The mean nearest-neighbour distance of crystals of space group Cmme compared with a target value

Among 9 crystals of space group Cmme, the question is which has a mean nearest-neighbour distance of 2.533 Å, within 0.020 Å. To answer it, candidates are calculated in turn with PBEsol in VASP.

Each candidate's mean atomic mass is known from the start and appears in the following table.

| candidate | mean atomic mass (u) |
|---|---|
| MgCuO2 | 29.96 |
| Cu3Rh | 73.39 |
| Al2CuIr | 77.43 |
| TaWMo4 | 124.77 |
| Fe2Ni | 56.79 |
| InCu3O2 | 56.24 |
| Li3TlSe2 | 63.86 |
| KMnFeAs2 | 59.95 |
| Al4CuPt | 61.09 |

Within crystals of space group Cmme, the mean nearest-neighbour distance has mostly been larger where the mean atomic mass is higher, according to earlier results. This rule, limited to crystals of space group Cmme, steers the choice of candidates. The search starts with Al4CuPt, which gives 2.580 Å. That is too high, so the next candidate has a lower mean atomic mass: Fe2Ni, with 56.79 u. It gives 2.397 Å. Because this is too low, we try KMnFeAs2, which has a higher mean atomic mass (59.95 u), and obtain 2.540 Å. The search ends with this crystal, after three runs.